We search for the volume per atom at which the pressure of Tl (fcc) equals 3.8 GPa within 0.3 GPa, using RPBE in VASP. Runs can only be done at 29.491, 30.832, 32.172, 33.513, 34.853, 36.194 and 37.534 Å³. Nothing in between is available.

The search begins at 34.853 Å³, with a result of -0.7 GPa. So far the result is too low. It is known that a smaller volume means a higher pressure. This points to 30.832 Å³ as the next setting, and it gives 2.0 GPa. A straight line through the last two runs reaches the target at about 28.2 Å³. The nearest available setting is 29.491 Å³, which gives 3.6 GPa. This lies within the tolerance, and the search ends.

The table lists all runs described above, in the order in which they were made.

| volume per atom (Å³) | pressure (GPa) |
|---|---|
| 34.853 | -0.7 |
| 30.832 | 2.0 |
| 29.491 | 3.6 |